The aim is to find, among 8 films that contain tellurium, a crystal whose ionisation energy is 4.966 eV to within 0.020 eV. The ionisation energy was computed with PBEsol+D3 in SIESTA, one candidate at a time. For each candidate, the band gap is already known from earlier calculations, as listed below.

```json
[
  {"candidate": "ZnTe(10-10)", "crystal structure": "–", "film": "7 Å, Te at the surface", "band gap (eV)": 1.942},
  {"candidate": "HgTe(10-10)", "crystal structure": "wurtzite", "film": "12.0 Å", "band gap (eV)": 0.908},
  {"candidate": "ZnHg2Te3(010)", "crystal structure": "Imm2", "film": "6.9 Å", "band gap (eV)": 1.339},
  {"candidate": "Hg5TeSe4(100)", "crystal structure": "I-4m2", "film": "4.4 Å", "band gap (eV)": 1.331},
  {"candidate": "Zn3Te2Se(11-20)", "crystal structure": "P3m1", "film": "6.4 Å", "band gap (eV)": 1.700},
  {"candidate": "HgCdTe2(100)", "crystal structure": "Pmn2_1", "film": "6.9 Å", "band gap (eV)": 1.792},
  {"candidate": "Zn2TeSe(10-10)", "crystal structure": "–", "film": "7 Å, Se at the surface", "band gap (eV)": 2.150},
  {"candidate": "CdTe(110)", "crystal structure": "zinc blende", "film": "13.8 Å", "band gap (eV)": 1.385}
]
```

Earlier results for films that contain tellurium show that those with a larger band gap mostly have a higher ionisation energy. We use this to guide the choice of candidates.

A first calculation for Hg5TeSe4(100) gives 5.295 eV. The value lies above the target. A crystal with a smaller band gap is therefore next: HgTe(10-10), whose band gap is 0.908 eV. It gives 4.972 eV. The search is complete: this is the crystal being looked for.